Suppose a bulk modulus of 37.9 GPa is required, within 7.0 GPa. Which of 17 crystals of four elements provides it? We calculate candidates one at a time, using MACE 0.3.16 with MACE-MPA-0+D3(BJ).

For each candidate, the formation energy from earlier calculations is listed here.

```
candidate    structure  formation energy (eV/atom)
Cr2SiGeTe6          R3                     -0.1824
AlGaCu2O4         Pnnm                     -1.8452
GaB3PN3             Cm                     -0.4129
YGaIn2O6            R3                     -2.3276
Y2ZrHgO6        P2_1/c                     -2.9600
Si2GeSnO8         Pmmm                     -2.2483
HfTiGe2O8          I-4                     -2.6429
Cs2MgS2O6         R-3m                     -2.0093
AlGaAg2O4         R-3m                     -1.7711
BaCaTi2O6        Fm-3m                     -3.2997
La2ZnSiO6       P4/mmm                     -2.9865
AgBiSbI            R3m                     -0.1968
LaGaBi2O6           R3                     -2.0883
HfGeSn2O8         P2/m                     -2.3386
BiSb6AsSe12         Pm                     -0.2996
ZnCdP2O7            C2                     -2.1405
ScZnGaO4          Imma                     -2.5228
```

For crystals of four elements, a higher formation energy mostly goes with a lower bulk modulus, as earlier results show. We use this to choose.

The first candidate is HfGeSn2O8, whose bulk modulus comes out as 195.2 GPa.

Too high, then. Next is Cr2SiGeTe6, whose formation energy of -0.1824 eV/atom is higher, and it yields 28.9 GPa.

Next, a linear estimate gives a formation energy of about -0.2991 eV/atom, and BiSb6AsSe12, with -0.2996 eV/atom, is the closest candidate left. It gives 36.1 GPa.

This is the crystal we were looking for, so the search ends.